We searched for the biaxial strain in the (001) plane that brought the mean nearest-neighbour distance of GaIn3N4 (Pm) to 2.0441 Å, to within 0.0010 Å, using PET-MAD-S 1.6 calculations in UPET. Only a fixed set of settings was available for the simulations: -1, 0, +1 and +2 %.

The search began at 0 %, which gave 2.0513 Å.

With the current value too high, the search drew on a basic fact: stretching a crystal usually moves its atoms apart. Following it, the next run was made at −1 % and gave 2.0441 Å.

The value was within the tolerance of the target, which ended the search after two runs.